## Selecting one of the crystals that contain silicon by its elastic constant C12

Among 11 crystals that contain silicon, I looked for one with an elastic constant C12 of 29.68 GPa within 6.00 GPa, calculating the elastic constant C12 with PET-MAD-S 1.6 in UPET 0.3.1 for one candidate at a time.

Table 1 lists the formation energy of each candidate, taken from earlier calculations.

<table>
<tr><th>candidate</th><th>formation energy (eV/atom)</th></tr>
<tr><td>Si7Ge3C4 (R3m)</td><td>0.2763</td></tr>
<tr><td>TaWSiC (P3m1)</td><td>−0.2654</td></tr>
<tr><td>BSi2As (I-42d)</td><td>−0.0950</td></tr>
<tr><td>HfWSiC (R3m)</td><td>−0.3847</td></tr>
<tr><td>TaSiGe2 (R3m)</td><td>0.6080</td></tr>
<tr><td>HfSi5N8 (I-4)</td><td>−1.1962</td></tr>
<tr><td>SiGe5N8 (F-43m)</td><td>−0.2172</td></tr>
<tr><td>SiPb3 (R3m)</td><td>0.3467</td></tr>
<tr><td>Pd6SiGe2 (P-6)</td><td>−0.5691</td></tr>
<tr><td>Zr2TiSi2 (P4/mbm)</td><td>−0.9232</td></tr>
<tr><td>SiSnPb3 (R3m)</td><td>0.2921</td></tr>
</table>

Among crystals that contain silicon, a higher formation energy has in earlier calculations mostly gone together with a lower elastic constant C12, and I relied on this to choose the next candidate.

My first calculation was for TaWSiC, giving 109.27 GPa. With the result too high, I selected SiPb3, which has a higher formation energy of 0.3467 eV/atom. It yielded 30.35 GPa. This agrees with 29.68 GPa within the tolerance, so no further candidates needed to be examined.